Effective hole mass among crystals that contain zirconium

Goal: find, among 12 crystals that contain zirconium, a crystal whose effective hole mass is within 0.07 mₑ of 1.54 mₑ. The effective hole mass of each candidate is calculated separately with PBEsol in Quantum ESPRESSO 7.5. Lattice parameters and atomic positions were fixed at the values from a PBE relaxation. Earlier calculations give the minimum direct gap of each candidate, listed below.

```
candidate,minimum direct gap (eV)
ZrSi5N8 (R-3m),1.48
Y2ZrO5 (Cmcm),4.36
Zr2SiGeO8 (I-4),4.09
ZrHfSi2O8 (I-4m2),4.99
ZrGeO4 (Cmmm),1.23
Zr2HfSiO8 (I-4),4.12
ZrPbSeO2 (P4/mmm),1.08
ZrTiO4 (P-42_1m),2.36
BaZrAl2O6 (Imm2),3.26
ZrHfTiO6 (P3m1),1.96
ZrO2 (fluorite),3.66
ZrTiPb2O6 (P4mm),2.43
```

Within crystals that contain zirconium, earlier results link a larger minimum direct gap to a larger effective hole mass in most cases. Candidates are chosen with this in mind. The first candidate is BaZrAl2O6, with an effective hole mass of 1.17 mₑ. Too low. Next is Zr2SiGeO8, whose minimum direct gap is larger at 4.09 eV. Result: 1.54 mₑ. This crystal meets the target of 1.54 mₑ, and the search stops here.